# Searching among crystals that contain fluorine for a chosen band gap

This section asks which of 12 crystals that contain fluorine reaches a band gap of 4.09 eV, to within 0.20 eV. Candidates are calculated one by one with PBE+D3(BJ) in VASP.

Earlier calculations give the volume per atom of every candidate. These values are collected in the table below.

```
candidate  structure  volume per atom (Å³)
CaPbF4        P4/nmm                15.806
CuSbCl2F2     Pmn2_1                18.283
TaGaF5          Immm                20.135
LiPNF            R3m                11.085
CaCdF4          Pmmn                13.575
TaAsF8          Cmmm                15.204
MgF2            R-3m                11.404
Ca2SnPbF8       P4mm                15.433
CdHgSbF        P-6m2                26.834
InBiNF          P3m1                19.338
Li2VF6         P-3m1                14.986
MoAsF            R3m                16.003
```

Earlier results for crystals that contain fluorine point to a relation between volume per atom and band gap. A larger volume per atom mostly comes with a smaller band gap. The search is guided by this relation.

The first candidate, InBiNF, gives 0.00 eV.

A result that is too low calls for a smaller volume per atom. The candidate MgF2 has 11.404 Å³. It yields 6.70 eV.

A straight line through the last two points indicates a volume per atom of about 14.495 Å³, and Li2VF6, whose volume per atom of 14.986 Å³ is the nearest among the rest, returns 0.00 eV.

Line through the last two results: volume per atom ≈ 12.799 Å³. Nearest candidate left is CaCdF4 at 13.575 Å³. It gives 4.23 eV.

This value is within the tolerance. The search thus ends after four runs with this crystal.